Picking out one of the crystals of four elements by its effective electron mass

We are looking for a crystal among 11 crystals of four elements whose effective electron mass is 0.51 mₑ to within 0.03 mₑ. The effective electron mass is calculated for one candidate after another, using PBE+D3(BJ) in CP2K. Earlier calculations already give the band gap of each candidate, as listed in the following table.

| candidate | band gap (eV) |
|---|---|
| Zn2GeSnN4 (Pc) | 0.946 |
| SrLi4Se2F2 (P4/mmm) | 1.532 |
| MgZn2CdTe4 (Cm) | 1.096 |
| AuBiH4O4 (P2/m) | 2.117 |
| CaSn2PbO6 (Pmm2) | 1.058 |
| Si2GeSnO8 (P1) | 3.207 |
| SiGeSn2O8 (Cmm2) | 1.005 |
| Al3Ga3SbAs5 (Cm) | 0.525 |
| MgZn2Cd2Te5 (R3m) | 0.781 |
| Al3InSbAs3 (Ima2) | 0.639 |
| SrAl2B2S7 (R32) | 2.400 |

Among crystals of four elements, earlier results show that the effective electron mass is mostly larger when the band gap is larger. This guided which candidate we tried.

We begin the search with Si2GeSnO8 and obtain an effective electron mass of 0.69 mₑ. Since we are above the target, we look for a smaller band gap. For SrAl2B2S7 it is 2.400 eV, and the result is 1.02 mₑ. Against the rule of thumb, SrAl2B2S7 takes us further from the target. The band gap is clearly not the whole story, but the search goes on. Since we are above the target, we look for a smaller band gap. For MgZn2CdTe4 it is 1.096 eV, and the result is 0.09 mₑ. The last two results define a straight line, which meets the target at a band gap of about 1.685 eV. Of the remaining candidates, SrLi4Se2F2 with 1.532 eV is nearest to this, and it gives 0.52 mₑ. So this is the crystal that was sought, and the search ends at this point.